We used UPET with PET-OMAD-S to work out which pressure gave Si3SnO8 (C2/m) a lattice parameter c of 4.3215 Å, allowing 0.0030 Å either way. Only the settings 0, 3, 6 and 9 GPa are admissible for the calculations.

To begin with we ran at 0 GPa, and the result was 4.3562 Å.

Since pressure usually shortens the lattice parameters, and our value was too high, we went to 3 GPa next. It came out at 4.3374 Å.

The linear estimate from the last two runs put the target at about 5.5 GPa, so we went to 6 GPa, the nearest available setting. That gave 4.3204 Å.

That was within the tolerance, so we stopped there.

For reference, this is every run we made, listed in the order we made them.

```
pressure (GPa)	c (Å)
0	4.3562
3	4.3374
6	4.3204
```